Finding the biaxial strain in the (001) plane at which Si3CO8 (C2) attains a chosen strain normal to the plane

I sought the biaxial strain in the (001) plane at which the strain normal to the plane of Si3CO8 (C2) reaches 0.143 % within 0.030 %, using MACE-MPA-0 calculations in MACE 0.3.16. Calculations can be carried out only at the following settings: -1.5, -0.75, +0.75 and +1.5 %.

I started the search at -1.5 %, which gave 0.306 %. Given that a crystal that is stretched in a plane usually gets thinner across it, and that the value so far was too high, the appropriate next setting was -0.75 %. At this setting I found 0.142 %. With this value inside the tolerance, I stopped the search after two runs in total.